## Searching among crystals that contain phosphorus for a target volume per atom

The task is to find, among 12 crystals that contain phosphorus, a crystal whose volume per atom is 16.46 Å³, within 0.40 Å³. Each candidate is calculated in turn with PBE as implemented in VASP. The table below lists the known mean atomic mass of every candidate.

| candidate | structure | mean atomic mass (u) |
|---|---|---|
| Ta3P2 | P-3m1 | 121 |
| Cd2P | antifluorite | 85 |
| Si5P3 | Pm-3m | 29 |
| Al3BP4 | P6/mmm | 27 |
| Ge2P | P6/mmm | 59 |
| Li3SiP2 | R-3m | 18 |
| Si2P3 | Cmmm | 30 |
| BiP | P3m1 | 120 |
| Sc2BP3 | Pm | 32 |
| HfBeP2 | P6/mmm | 62 |
| RbNaP3 | R-3m | 40 |
| GaIn2P3 | P1 | 65 |

The choice of the next candidate follows a tendency seen in earlier results for crystals that contain phosphorus, where a higher mean atomic mass mostly goes with a larger volume per atom. For Al3BP4, the first candidate, the volume per atom comes out as 14.64 Å³. The value falls short of the target, so we turn to a higher mean atomic mass and calculate RbNaP3 (40 u), which yields 26.72 Å³. A straight line through the last two results puts the target at a mean atomic mass of about 29 u. Of the crystals left, Si5P3 comes nearest, with 29 u, and gives 15.60 Å³. From the last two results, a linear estimate suggests a mean atomic mass of about 30 u. We therefore calculate Si2P3, whose mean atomic mass of 30 u is the closest left, and obtain 16.30 Å³. The search thus ends with this crystal, which meets the target within the tolerance.